Looking for the right minimum direct gap among crystals of space group R-3

We have 8 crystals of space group R-3 and want the one with a minimum direct gap of 6.383 eV, allowing 0.200 eV. The minimum direct gap is calculated with HSE06 in the unnamed plane-wave code for one candidate at a time. All calculations start from structures relaxed beforehand with LDA.

For every candidate, the mean atomic mass is known in advance. Here are the values:

| candidate | mean atomic mass (u) |
|---|---|
| ScGaO3 | 32.5 |
| ScInO3 | 41.6 |
| MgSnO3 | 38.2 |
| In2S3 | 65.2 |
| ScAlO3 | 24.0 |
| YScO3 | 36.4 |
| Cr2S3 | 40.0 |
| MgSiO3 | 20.1 |

For crystals of space group R-3, a higher mean atomic mass mostly goes with a smaller minimum direct gap, according to earlier results. This helps us decide which candidate to try.

Starting with Cr2S3, we get a minimum direct gap of 1.271 eV.

The value is too low, so we choose MgSiO3, which has a lower mean atomic mass of 20.1 u. The calculation gives 8.538 eV.

A straight line through the last two results puts the target at a mean atomic mass of about 26.0 u. Of the remaining candidates, ScAlO3 (24.0 u) comes nearest, and it gives 6.626 eV.

We need a lower result, which points to a higher mean atomic mass. ScGaO3, with 32.5 u, gives 6.466 eV.

The result is within the tolerance, and this crystal is the one the search was after.